**Ba2YGaS5 (Cmc2_1): finding the biaxial strain in the (010) plane that gives the wanted minimum direct gap**

Using HSE06 in VASP, I searched for the biaxial strain in the (010) plane at which Ba2YGaS5 (Cmc2_1) has a minimum direct gap of 2.80 eV, to within 0.01 eV. The geometries come from an earlier relaxation with PBEsol. The available runs cover -1.5, -1, -0.5 and 0 % and nothing in between.

The run at 0 % comes out at 2.69 eV.

My first run used a setting at one end of the available range, and the value came out too low. That left only the settings on one side. I ran −1 % next, and it gave 2.80 eV. This lies close enough to the target of 2.80 eV, and I stopped after two runs.